This entry seeks the biaxial strain in the (10-10) plane at which ZrGe2SnO6 (R3m) has an effective electron mass of 0.76 mₑ. A deviation of 0.01 mₑ is accepted. The runs use PBEsol in VASP. Runs are available only at the following settings: -1, 0, +1 and +2 %.

Run one is at 0 %. It gives 0.73 mₑ. The result is too low. A second point is needed to find the direction. At +1 % the value is 0.76 mₑ. This is close enough to the target. No further runs are needed.